### A search over pressure for a chosen change in volume per atom of HfB2 (P6/mmm)

Calculations with PBEsol in VASP were used to determine at which pressure the change in volume per atom of HfB2 (P6/mmm) came to -1.576 %, within 0.200 %. Runs were possible at 4, 8, 12 and 16 GPa and at no intermediate or further settings.

The first run, at 8 GPa, gave -2.816 %. The value lay below the target, but one run did not indicate the direction of change. A second run at 16 GPa gave -5.286 %.

A straight line through the last two runs reached the target at about 4.0 GPa. The nearest available setting was 4 GPa, which gave -1.457 %. This met the target within the tolerance, which concluded the search.